# Finding the strain along [100] under uniaxial stress that gives NiO (P4_2/mmc) the wanted volume per atom

This memo describes a search for the strain along [100] under uniaxial stress at which NiO (P4_2/mmc) has a volume per atom of 10.09 Å³, within 0.01 Å³. Each run is a calculation with PBE in the unnamed code. The available settings are limited to -2, -1, 0, +1 and +2 %, and no runs are possible between or beyond them.

The search begins at 0 %. The result is 10.03 Å³.

The value so far is too low. Since stretching a crystal usually gives it more volume, the next run moves to +1 %, which gives 10.08 Å³.

With this result inside the tolerance, the search for 10.09 Å³ is complete after two runs.